Which of 10 silicon-doped crystals has a maximum gap near the Fermi level of 0.68 eV, within 0.08 eV? To find out, we calculate the maximum gap near the Fermi level of one candidate after another with PBE in VASP.

The following table lists the distance to the site's neighbours of each candidate, taken from earlier calculations.

```
candidate   crystal structure                                                                defect  mean distance to neighbours (Å)
Zn2GeSnO6                  R3                                            Si-doped, cell of 40 atoms                            1.850
K3SbSe4                   R3c                                            Si-doped, cell of 32 atoms                            2.298
BPO4                      I-4                                            Si-doped, cell of 30 atoms                            1.626
Ga4GeO8                  C2/m                                            Si-doped, cell of 26 atoms                            1.852
GaInP2                    R3m  Si-doped, +1.5% biaxial strain in the (0001) plane, cell of 28 atoms                            2.500
Ga7As2P5                  R3m                                            Si-doped, cell of 42 atoms                            2.400
ScNiSb           half-Heusler                                            Si-doped, cell of 24 atoms                            2.558
Li2Al3AgO6               C2/m                                            Si-doped, cell of 36 atoms                            1.831
HfGeO4                   Cmmm                                            Si-doped, cell of 24 atoms                            1.857
TaAlO4                 I4_1md                                            Si-doped, cell of 36 atoms                            1.847
```

Earlier results for silicon-doped crystals show that those with a larger distance to the site's neighbours mostly have a smaller maximum gap near the Fermi level. This guides the choice of the next candidate.

Starting with Si-doped HfGeO4, we obtain a maximum gap near the Fermi level of 1.52 eV. This is too high, so a crystal with a larger distance to the site's neighbours is next: Si-doped K3SbSe4, whose distance to the site's neighbours is 2.298 Å. It gives 1.27 eV. To bring the value down, we go to a larger distance to the site's neighbours. The candidate Si-doped Ga7As2P5, at 2.400 Å, gives 0.81 eV. Following a straight line through the last two results, the target should lie near a distance to the site's neighbours of 2.429 Å. The closest remaining candidate, Si-doped GaInP2 at 2.500 Å, gives 0.58 eV. Taken together, the results and the search rule indicate that the wanted crystal should have a distance to the site's neighbours in the range from 2.400 Å to 2.500 Å. None of the untried candidates has a distance to the site's neighbours in this range, so the search stops here. Of all crystals computed, Si-doped GaInP2 came closest, with 0.58 eV.